Which of the crystals that contain tantalum has the wanted density of states near the Fermi level

Goal: which of 12 crystals that contain tantalum has a density of states near the Fermi level of 0.695 states/eV per atom, within 0.020 states/eV per atom? Density of states near the Fermi level calculated one candidate at a time, with r2SCAN in VASP 6.6.1. Crystal structures: relaxed with PBE first. The values here were calculated on those. Mean atomic mass for all candidates, known beforehand:

```
candidate  structure  mean atomic mass (u)
TiTa            Cmmm                 114.4
TaAlWC           R3m                 100.9
TaVO4           Cmmm                  49.3
Ta3AgW4           Pm                 173.3
Ba2TaSbO6     P4/mmm                  67.3
TaMo2         I4/mmm                 124.3
TaNb2N3        P-3m1                  68.1
Ta2NbC3       I4/mmm                  81.8
TaGaGeC         P3m1                  83.8
CaLaTa2O6      Fm-3m                  63.7
Ta4B3            R3m                 108.0
TaVC2         P4/mmm                  64.0
```

For crystals that contain tantalum, a higher mean atomic mass mostly goes with a higher density of states near the Fermi level. That is from earlier results. We use it to pick the next candidate.

First calculation, Ba2TaSbO6: 0.095 states/eV per atom. Under target, so higher mean atomic mass next. Candidate TaMo2, mean atomic mass 124.3 u. Result: 0.401 states/eV per atom. This is below the target, so a crystal with a higher mean atomic mass is next: Ta3AgW4, with 173.3 u. It gives 0.684 states/eV per atom. This is the crystal we were looking for. The search ends.